Which of 12 crystals of space group P3m1 that contain tin has a Young's modulus of 19 GPa, within 4 GPa? We calculated the Young's modulus with SevenNet-0 in SevenNet 0.13.0, one candidate at a time.

Earlier calculations provide the mean nearest-neighbour distance for all candidates. The table lists them.

```
candidate   mean nearest-neighbour distance (Å)
Ag2AuSn                                  2.8922
Si3Ge5Sn2                                2.4938
Si3GeSn2                                 2.4949
Mg4GeSnO8                                1.9265
TaSnC2                                   2.1255
Co3Pt4Sn4                                2.6217
Si7Ge3Sn2                                2.4324
Ge11Sn                                   2.5097
KTlSnF6                                  2.2047
GeSn6C5                                  2.2508
Si5Ge2SnC4                               1.9866
Si5SnC6                                  1.9156
```

For crystals of space group P3m1 that contain tin, earlier results show that the Young's modulus is mostly lower where the mean nearest-neighbour distance is larger. The search made use of this. The first calculation, for GeSn6C5, gives 119 GPa. The value is too high. The next candidate, Co3Pt4Sn4, has a larger mean nearest-neighbour distance of 2.6217 Å and gives 24 GPa. To lower the result, we chose Ag2AuSn, whose mean nearest-neighbour distance is larger (2.8922 Å). This gives 18 GPa. The result is within the tolerance, so the search ends with this crystal after three runs.